For ZrInCuBi (P4/nmm), the biaxial strain in the (001) plane is sought at which the mean nearest-neighbour distance equals 2.900 Å within a tolerance of 0.003 Å. The calculations use PBE in Quantum ESPRESSO 7.5. At settings other than -2, -1, 0, +1 and +2 %, no runs could be done.

The search begins at 0 %, where the result is 2.887 Å. The current result is too low, and stretching a crystal usually moves its atoms apart. This fixes the side on which the next setting is chosen. At +1 % the calculation gives 2.900 Å. Since this value satisfies the tolerance, the search terminates after two runs.